The aim is to find the share of Ge replaced by Sb at which the lattice parameter a of CaSiGe (R3m) comes to 3.9041 Å, within 0.0020 Å. Calculations with r2SCAN in VASP 6.6.1 are used for this. Only the settings 0, 6.25, 12.5 and 25 % are available for runs.

A first run is made at 0 %. It gives 3.9011 Å. The first value, obtained at the extreme setting, falls short of the target. Only one side is left open, and the next run, with 6.25 %, gives 3.9087 Å. Since 0 % and 6.25 % are neighbours among the available settings and bracket the target of 3.9041 Å without either meeting the tolerance, no suitable setting exists. The better of the pair is 0 %, which gives 3.9011 Å. A linear fit between the two results puts the crossing at about 2.5 %.